### Selecting crystals of space group Cm by their minimum optical phonon frequency

Among 9 crystals of space group Cm, we searched for one with a minimum optical phonon frequency of 166.74 cm⁻¹ to within 5.00 cm⁻¹. Each candidate was calculated in turn with PBE+D3(BJ) as implemented in GPAW.

The following table reports, for each candidate, the volume per atom obtained in earlier calculations.

| candidate | volume per atom (Å³) |
|---|---|
| WMoO4 | 11.42 |
| Bi2I5Br | 41.37 |
| NbBr2Cl2 | 26.59 |
| Mo3SeS5 | 17.57 |
| HfPtSe3S | 21.75 |
| GaIn3Se4 | 27.90 |
| WMoSe3S | 19.10 |
| Ga4SeS3 | 22.53 |
| AlInS3 | 20.68 |

For crystals of space group Cm, earlier results indicate that the minimum optical phonon frequency is mostly lower where the volume per atom is larger. The choice of candidates follows this trend. The first calculation, for Ga4SeS3, gave 65.19 cm⁻¹. To raise the result, the next candidate needed a smaller volume per atom. WMoO4, with 11.42 Å³, gave 192.31 cm⁻¹. Since the value was above the target, we chose a crystal with a larger volume per atom. The choice was WMoSe3S, at 19.10 Å³, which gave 107.41 cm⁻¹. Since the value was below the target, we chose a crystal with a smaller volume per atom. The choice was Mo3SeS5, at 17.57 Å³, which gave 163.44 cm⁻¹. It is therefore the crystal that was looked for. The search required four runs.